Our goal is a crystal with an effective hole mass of 0.62 mₑ, allowing 0.01 mₑ either way. There are 11 crystals of space group R-3m that contain nitrogen to choose from, and each calculation, done with PBEsol in FLEUR MaX-R8.1, covers one of them. Here is the band gap of each candidate, taken from earlier calculations.

\begin{tabular}{lr}
\hline
candidate & band gap (eV) \\
\hline
YGaN2 & 1.4 \\
MgGeN2 & 2.4 \\
YInN2 & 1.7 \\
ScGaN2 & 1.4 \\
Sc4InN5 & 0.4 \\
Sc2InB2N5 & 0.4 \\
CdGeN2 & 0.4 \\
ZnGeN2 & 0.8 \\
ScAlIn2N4 & 1.7 \\
YAlN2 & 0.6 \\
YSc2InN4 & 0.7 \\
\hline
\end{tabular}

This trend holds for crystals of space group R-3m that contain nitrogen in earlier results: a larger band gap mostly comes with a larger effective hole mass. It helps us decide which candidate to try.

First up is YAlN2, with a result of 0.45 mₑ. Being below the target, the result points to a larger band gap. For YInN2 (band gap 1.7 eV), the calculation gave 0.62 mₑ. This crystal fits the target, and the search is done.